Among 9 crystals that contain nitrogen, which one has a band gap of 1.541 eV, within 0.100 eV? Calculations with PBEsol0 in PySCF check one candidate at a time. The structures come from an earlier relaxation with r2SCAN.

The mean atomic mass of each candidate is already known:

| candidate | mean atomic mass (u) |
|---|---|
| GaN (wurtzite) | 42 |
| NbN (I4_1md) | 53 |
| AlN (zinc blende) | 20 |
| ScN (P6_3/mmc) | 29 |
| RbN3 (P4/mmm) | 32 |
| GaN (zinc blende) | 42 |
| AlN (wurtzite) | 20 |
| GaAlN2 (P-4m2) | 31 |
| Al3InP3N (Pmm2) | 38 |

For crystals that contain nitrogen, those with a higher mean atomic mass mostly have a smaller band gap. This guides the choice.

Start with GaAlN2. The result is 4.795 eV. Above the target. The next candidate, NbN, has a higher mean atomic mass of 53 u. It gives 1.499 eV. This crystal fits. The search stops here.